# Transverse strain of Al4CoIr (Cmmm) as a function of strain along [100] under uniaxial stress

Target: a transverse strain of 0.35 % for Al4CoIr (Cmmm), within 0.03 %. Setting varied: strain along [100] under uniaxial stress. Method: MACE-MPA-0 in MACE 0.3.16. The data set covers -1.5, -0.75, +0.75 and +1.5 % and no other settings.

The search begins at +0.75 %, with a result of −0.17 %.

Because a crystal that is stretched in one direction usually shrinks across it, a value that is too low calls for a move to −0.75 %. The run with −0.75 % gives 0.17 %.

Drawing a straight line through the last two results puts the target near −1.54 %. The closest setting we can use is −1.5 %. The result is 0.35 %.

The result is within the tolerance, so no further run is needed.